# Search among films that contain tungsten for a wanted surface energy

One candidate at a time, the surface energy is calculated with r2SCAN+rVV10 in the unnamed plane-wave code until one of 10 films that contain tungsten gives 1.685 J/m² within 0.100 J/m².

Mean nearest-neighbour distance of each candidate, from earlier calculations:

```
candidate	crystal structure	film	mean nearest-neighbour distance (Å)
WMoN2(11-20)	P3m1	4.4 Å	1.9600
SrW2O6(010)	C2/m	17.6 Å	1.9392
WO3(100)	P4/ncc	10.5 Å	1.7771
NbWMo2(010)	Cmm2	6.8 Å	2.7038
TaWC(11-20)	P3m1	4.6 Å	2.0790
RuWN(100)	P4/nmm	7.0 Å	2.1791
TaWMo(100)	I4mm	7.9 Å	2.6300
AlWO4(110)	C2/m	4.8 Å	1.8289
WSiC2(11-20)	P3m1	7.7 Å	1.8832
Ta3WMo2(110)	P4/mmm	4.5 Å	2.6585
```

Earlier results for films that contain tungsten show that a larger mean nearest-neighbour distance mostly goes with a higher surface energy. This guides the choice of the next candidate.

First candidate: RuWN(100), with a surface energy of 3.217 J/m².

The result is too high. The next candidate is WO3(100), with a smaller mean nearest-neighbour distance of 1.7771 Å. It gives 1.063 J/m².

A linear estimate through the last two points gives a mean nearest-neighbour distance of about 1.8932 Å. Candidate WSiC2(11-20) (1.8832 Å) is nearest and gives 2.426 J/m².

From a linear estimate the target lies at a mean nearest-neighbour distance of about 1.8255 Å. AlWO4(110), with 1.8289 Å, comes nearest of those left and gives 1.711 J/m².

The target was 1.685 J/m², and this crystal meets it. Search stopped after four runs.